Here, PET-MAD-S 1.6 calculations in UPET 0.3.1 locate the pressure that gives Mg2ZnCdO4 (P3m1) a lattice parameter c of 10.64 Å to within 0.01 Å. Runs are possible at 0, 1.5, 3 and 6 GPa only.

The first run, at 0 GPa, gives 10.77 Å. The value so far is too high. Since pressure usually shortens the lattice parameters, the search moves to 3 GPa, which gives 10.70 Å. By a linear estimate from the last two runs, the target lies at about 5.6 GPa. At the nearest setting, 6 GPa, the result is 10.63 Å. This meets the target of 10.64 Å within the tolerance, so no further run follows.